Our task is to find, among 10 crystals that contain cadmium, a crystal with a band gap of 1.09 eV, within 0.04 eV. Each candidate is calculated in turn with PBE, using GPAW. The crystal structures used here had been relaxed beforehand with PBEsol. For each candidate the mean atomic mass is already known, as the following table shows.

| candidate | structure | mean atomic mass (u) |
|---|---|---|
| Cd6PtRuC2 | P4/mmm | 99 |
| ZnCdF4 | Cmmm | 42 |
| RbYCdN2 | P222 | 63 |
| Y2CdSe4 | P3m1 | 87 |
| Cd5HgTe4Se2 | P3m1 | 119 |
| ZnCdP4 | F222 | 50 |
| CdNiTe2 | Cm | 107 |
| Cd4TeSeS2 | Pm | 90 |
| ScCd | CsCl type | 79 |
| Zn2Cd3TeSeS3 | P1 | 77 |

Since earlier results for crystals that contain cadmium mostly pair a higher mean atomic mass with a smaller band gap, we can use the mean atomic mass to steer the search among these candidates.

Our first choice is ScCd, for which we obtain 0.00 eV. To raise the result, a candidate with a lower mean atomic mass is selected: ZnCdP4 (50 u), giving 0.92 eV. If we draw a straight line through the last two results, the target falls at a mean atomic mass of roughly 45 u. The closest remaining candidate is ZnCdF4, at 42 u, which yields 2.96 eV. At this point the search can go no further. The rule we have followed, together with what the calculations have shown, puts the mean atomic mass of the wanted crystal somewhere between 42 u and 50 u, yet none of the remaining candidates lies there. Of everything computed in the three runs, the value for ZnCdP4 came closest, at 0.92 eV.